We want to know the share of Hf replaced by Zr at which HfN (rock salt) has a volume per atom of 11.899 Å³, to within 0.020 Å³. The runs below were done with PET-OMat-S in UPET 0.3.1. Results can be looked up for the settings 0, 25, 50, 75 and 100 %, but not for any intermediate setting.

A first calculation at 100 % yields 12.134 Å³. With the first run at the edge of the range and its value too high, there is just one direction left. We continue with 75 % and obtain 12.010 Å³. Drawing a straight line through the last two results, we expect the target at about 53 %. The run at 50 %, the nearest setting we can use, gives 11.887 Å³. The result lies within the tolerance, and no further runs are needed.